**Screening films that contain aluminium for a given electron affinity**

Candidates: 8 films that contain aluminium. Wanted: an electron affinity of 3.819 eV, allowing 0.050 eV. Each is calculated in turn with r2SCAN in VASP.

From previous calculations, the mean nearest-neighbour distance of each candidate is as follows.

\begin{tabular}{lrrr}
\hline
candidate & crystal structure & film & mean nearest-neighbour distance (Å) \\
\hline
Al2GaSb3(010) & Imm2 & 6.5 Å & 2.6655 \\
AlIn2Sb2As(010) & Imm2 & 19.8 Å & 2.6319 \\
Al2GaIn2P5(11-20) & R3m & 8.0 Å & 2.3719 \\
AlInTl2Se4(100) & I-42m & 4.0 Å & 2.6756 \\
Al2O3(001) & C2/m & 10.9 Å & 1.7598 \\
Al2GaB3N6(10-10) & P31m & 12.8 Å & 1.6055 \\
Al3GaIn2As3P3(010) & Cm & 18.2 Å & 2.4058 \\
AlP(10-10) & wurtzite & 16.7 Å & 2.3354 \\
\hline
\end{tabular}

Within films that contain aluminium, earlier results suggest that a larger mean nearest-neighbour distance mostly means a larger electron affinity. Candidates picked with that in mind. For Al2O3(001), taken first, the calculated electron affinity is 3.269 eV. Going to a larger mean nearest-neighbour distance because the value is too low: AlP(10-10), mean nearest-neighbour distance 2.3354 Å, result 3.748 eV. A straight line through the last two results puts the target at a mean nearest-neighbour distance of about 2.4207 Å. Nearest of those left is Al3GaIn2As3P3(010), at 2.4058 Å, and it gives 4.035 eV. From a linear estimate the target should lie at a mean nearest-neighbour distance of about 2.3528 Å. The nearest candidate still untried is Al2GaIn2P5(11-20), at 2.3719 Å, which gives 4.007 eV. No crystal found. From what has been calculated, and from the rule the search followed, a suitable crystal ought to have a mean nearest-neighbour distance somewhere between 2.3354 Å and 2.3719 Å. None of the candidates not yet tried sits in that interval. The nearest value obtained was that of AlP(10-10), 3.748 eV.